At which pressure does the density of GaAlP2 (P3m1) come to 3.32 g/cm³, within 0.01 g/cm³? Calculations with PET-OMAD-S in UPET give the answer. Results can be looked up for the settings 0, 2, 4, 6 and 8 GPa, but not for any intermediate setting.

The first run, at 0 GPa, gives 3.24 g/cm³. At this point the result is too low. It is known that pressure raises the density. The search therefore continues with 2 GPa, and the value becomes 3.32 g/cm³. This meets the target within the tolerance. In total the search took two runs.